The task was to find, by calculation with PBEsol+SOC in VASP, the biaxial strain in its plane at which PtSe2 (single layer) has an ionisation energy of 5.45 eV within 0.01 eV. Keep in mind that we can run it at -0.75, 0, +0.75 and +1.5 %, and at no other setting.

The first run, at 0 %, gave 5.52 eV. That is too high, and from one run alone it isn't clear which way to go, so the second run was at +1.5 %. It gave 5.64 eV.

Drawing a straight line through the last two results puts the target at roughly -0.87 %. The closest setting I could use was -0.75 %, and it gave 5.46 eV. This result is close enough to 5.45 eV, so no further runs are needed. The search took three runs in total.